Task: set the biaxial strain in the (001) plane so that the density of states near the Fermi level of TiMoTe4 (P4/mmm) is 1.175 states/eV per atom, within 0.005 states/eV per atom. Method: PBEsol. Program: VASP 6.6.1. Runs are possible only at -1.5, -0.75, 0, +0.75 and +1.5 %.

The first run, at +1.5 %, gives 1.085 states/eV per atom. Run 1 was at an end of the available range. The value was too low. The search continues on the one remaining side. Setting 0 % gives 1.148 states/eV per atom.

From the last two runs, a straight line puts the target at about -0.64 %. At -0.75 %, the closest setting, the run gives 1.163 states/eV per atom. A straight line through the last two runs reaches the target at about -1.35 %. The nearest available setting is -1.5 %. It gives 1.177 states/eV per atom. The run at -1.5 % gives 1.177 states/eV per atom. This meets the target of 1.175 states/eV per atom. Total: four runs.